To establish the share of Si replaced by Ge that gives Pt2Si (I4/mmm) a mean nearest-neighbour distance of 2.4932 Å, within 0.0009 Å, a series of PBE calculations is run in the unnamed plane-wave code. Calculations are available only at 0, 25, 50, 75 and 100 %.

At 50 %, the starting point, the calculation gives 2.5129 Å. The value is too high, and one run alone does not indicate the direction of change. A second run at 100 % is therefore made, giving 2.5627 Å. A straight line through the last two runs reaches the target at about 30 %. The nearest available setting lies at 25 %, where the result is 2.4958 Å. The result approached the target without reaching it, so the search continues in the same direction. At 0 % the value is 2.4912 Å. No available setting meets the target. The results for the adjacent settings 0 % and 25 % bracket 2.4932 Å, yet both fall outside the tolerance. The nearest result is that of 0 %, namely 2.4912 Å, and a straight line between the two results reaches the target at roughly 11 %.